In this example we have 10 films with (001) faces that contain oxygen and want to find one whose ionisation energy is 5.521 eV, within 0.100 eV. The ionisation energy is calculated for one candidate at a time, using PBEsol in the unnamed plane-wave code. Before we start, it helps to look at what earlier calculations tell us. The following table gives the mean nearest-neighbour distance for each candidate.

```json
[
  {"candidate": "Al2Ga2GeO8(001)", "crystal structure": "C2/m", "film": "22.9 Å", "mean nearest-neighbour distance (Å)": 1.831},
  {"candidate": "Ti3O5(001)", "crystal structure": "Cmcm", "film": "5.0 Å", "mean nearest-neighbour distance (Å)": 1.850},
  {"candidate": "Ba2CuP2Se2O6(001)", "crystal structure": "–", "film": "13 Å, Se at the surface", "mean nearest-neighbour distance (Å)": 1.847},
  {"candidate": "TaGaO4(001)", "crystal structure": "P2/c", "film": "5.0 Å", "mean nearest-neighbour distance (Å)": 1.859},
  {"candidate": "Ba2CuP2O8(001)", "crystal structure": "C2/m", "film": "6.6 Å", "mean nearest-neighbour distance (Å)": 1.734},
  {"candidate": "ScVO4(001)", "crystal structure": "I4_1/a", "film": "7.9 Å", "mean nearest-neighbour distance (Å)": 1.784},
  {"candidate": "Ag2SeO4(001)", "crystal structure": "Fddd", "film": "12.5 Å", "mean nearest-neighbour distance (Å)": 1.849},
  {"candidate": "LaRhO3(001)", "crystal structure": "Pnma", "film": "10.9 Å", "mean nearest-neighbour distance (Å)": 2.080},
  {"candidate": "Sr3SiO(001)", "crystal structure": "Pnma", "film": "7.0 Å", "mean nearest-neighbour distance (Å)": 2.572},
  {"candidate": "CdO(001)", "crystal structure": "P4_2/mnm", "film": "5.4 Å", "mean nearest-neighbour distance (Å)": 2.134}
]
```

Earlier results for films with (001) faces that contain oxygen show that those with a larger mean nearest-neighbour distance mostly have a lower ionisation energy, and we can use this to guide our choice. A first calculation for Ba2CuP2Se2O6(001) gives 5.914 eV. Since the result is too high, the next candidate should have a larger mean nearest-neighbour distance. TaGaO4(001), at 1.859 Å, gives 7.035 eV. Contrary to the rule, TaGaO4(001) takes us further from the target. Clearly the mean nearest-neighbour distance alone does not decide the outcome, so we carry on. To bring the value down toward the target, we pick a crystal with a larger mean nearest-neighbour distance, namely CdO(001) with 2.134 Å. It yields 5.549 eV. This crystal therefore meets the target of 5.521 eV within the tolerance, and the search stops after three runs.